Let me now determine at which biaxial strain in the (0001) plane the band gap of AlGaCu2O4 (P-3m1) equals 1.033 eV to within 0.007 eV. I calculate it with WC, running FLEUR MaX-R8.1. Before these calculations, the structures had been relaxed with another method, namely PBE. My calculations are limited to the following settings: 0, +1, +2 and +3 %.

Starting at 0 %, I find 1.178 eV. My first run used a setting at one end of the range, and the value came out too high. That leaves settings on one side only, so I try +1 % next, which gives 1.135 eV. Drawing a straight line through the last two results, I expect the target near +3.4 %. I take the closest available setting, +3 %, and get 1.033 eV. That meets the target 1.033 eV within the tolerance, and I stop.

The next table gathers the runs described so far, listed in the order I ran them.

```
strain (%),band gap (eV)
0,1.178
1,1.135
3,1.033
```